Looking among 10 crystals of space group Cmmm that contain tungsten for an electron mean free path at 300 K of 12.2 nm within 0.3 nm. Electron mean free path at 300 K is calculated for one candidate at a time, with r2SCAN in the unnamed plane-wave code.

Earlier calculations give the Drude plasma energy of each candidate:

\begin{tabular}{lr}
\hline
candidate & Drude plasma energy (eV) \\
\hline
TaWSi2Ge2 & 4.46 \\
VW & 7.16 \\
TaW & 7.77 \\
TaWMo4 & 6.82 \\
WMoSi2Ge2 & 2.39 \\
NbWSi2Ge2 & 4.25 \\
Co2WMo & 6.57 \\
RuW & 4.74 \\
Ta5W & 7.06 \\
NbW & 8.06 \\
\hline
\end{tabular}

Earlier results for crystals of space group Cmmm that contain tungsten show that those with a higher Drude plasma energy mostly have a shorter electron mean free path at 300 K. This guides the choice.

Start with NbWSi2Ge2. Its electron mean free path at 300 K is 13.1 nm. To bring the result down, TaWSi2Ge2 was tried, having a higher Drude plasma energy of 4.46 eV. It gives 14.3 nm. Contrary to the guide, TaWSi2Ge2 is further off. Drude plasma energy alone does not set the result. Continuing. To bring the result down, RuW was tried, having a higher Drude plasma energy of 4.74 eV. It gives 12.4 nm. It is within tolerance, so this is the crystal sought.